Selecting a crystal with a prescribed maximum zone-centre phonon frequency without LO shift from crystals that contain zirconium

Among 12 crystals that contain zirconium, the aim is to find one whose maximum zone-centre phonon frequency without LO shift equals 334.6 cm⁻¹ to within 30.0 cm⁻¹. Candidates are calculated one after another with PBEsol in VASP.

The following table reports the volume per atom of each candidate from earlier calculations.

| candidate | volume per atom (Å³) |
|---|---|
| KCaZrBiO6 (F-43m) | 14.079 |
| Zr3TiO8 (I-42m) | 10.926 |
| ZrSi2GeO8 (I-4) | 9.402 |
| ZrSi4GeN8 (F-43m) | 9.437 |
| ZrPdSn (half-Heusler) | 20.932 |
| ZrNbO4 (P-4m2) | 10.679 |
| BaSrZrTiO6 (F-43m) | 13.277 |
| ZrHfO4 (P-42_1m) | 12.533 |
| MgZrInRu (P4mm) | 18.751 |
| ZrTiNi2 (Heusler) | 14.537 |
| Zr3Tl (Pm-3n) | 21.771 |
| ZrSiSe (P4/nmm) | 17.984 |

For crystals that contain zirconium, earlier results indicate that the volume per atom and the maximum zone-centre phonon frequency without LO shift mostly move in opposite directions: a larger volume per atom tends to accompany a smaller value of maximum zone-centre phonon frequency without LO shift. The choice of candidates follows this.

1. First, KCaZrBiO6 is calculated, giving a maximum zone-centre phonon frequency without LO shift of 801.5 cm⁻¹.
2. To bring the value down, the next candidate is Zr3Tl, with a larger volume per atom of 21.771 Å³. Its result is 245.3 cm⁻¹.
3. The last two results, joined by a straight line, point to a volume per atom of about 20.536 Å³. ZrPdSn, with 20.932 Å³, is the closest remaining candidate and gives 199.3 cm⁻¹.
4. Contrary to the rule of thumb, ZrPdSn lies further from the target than the previous candidate. Other factors besides the volume per atom evidently matter, and the search goes on. Because the result is too low, MgZrInRu is calculated next. Its volume per atom of 18.751 Å³ is smaller, and it yields 298.5 cm⁻¹.
5. A straight line through the previous two results reaches the target at a volume per atom of about 17.957 Å³. Calculating ZrSiSe, the closest remaining candidate at 17.984 Å³, gives 337.0 cm⁻¹.

This crystal matches the target 334.6 cm⁻¹, so the search stops here after five runs.